Which share of Al replaced by Ga gives TiAl3O6 (R3) a maximum atomic spin moment of 0.78 μB, to within 0.01 μB? Runs with PBEsol in VASP 6.6.1 settle the question. Only the settings 0, 33.3, 66.7 and 100 % are available for runs.

The first run, at 100 %, gives 0.76 μB. The first value is too low, and the setting behind it already lies at the edge of the range. The remaining candidates all lie on one side, and 66.7 % comes next. It yields 0.82 μB. The target of 0.78 μB lies between the results for 66.7 % and 100 %, which are neighbours among the available settings. Neither result falls within the tolerance, so the search ends without a match. The closest is 100 % with 0.76 μB, and linear interpolation puts the target at about 89 %.